For AlBN2 (P3m1), the minimum direct gap depends on the thickness of a film with (11-20) faces. Runs with PBEsol in GPAW are used to find where it equals 2.499 eV, within 0.040 eV. Calculations can be run only at the settings 4.3, 5.7, 7.1 and 8.6 Å.

A first calculation at 8.6 Å gives 2.742 eV. The opening run sat at one end of the range of settings. Its value is too high. This leaves only the settings on one side. The search continues with 5.7 Å, which yields 2.357 eV. The target is enclosed by the runs at 5.7 Å and 8.6 Å. At 7.1 Å, inside that range, the value is 2.519 eV. This meets the target of 2.499 eV within the tolerance. The search stops after three runs.